At which strain along [111] under uniaxial stress does the mean nearest-neighbour distance of Rb2KVF6 (Fm-3m) come to 2.228 Å, within 0.002 Å? I tried to answer this with PBEsol calculations in GPAW 26.7.0. Only the following settings could be computed: -3.6, -2.4, -1.2 and 0 %.

I started at −2.4 % and got 2.214 Å.

So far the value was too low. It is well established that stretching a crystal usually moves its atoms apart, so the next setting to try was −1.2 %, and it gave 2.224 Å.

I moved the right way but fell short, so next came 0 %, which gives 2.235 Å.

Here the search comes up empty. The results for −1.2 % and 0 %, two neighbouring settings, lie on either side of the target of 2.228 Å, but both fall outside the tolerance. −1.2 % is the closer, giving 2.224 Å, and a straight line between the two reaches the target near −0.8 %.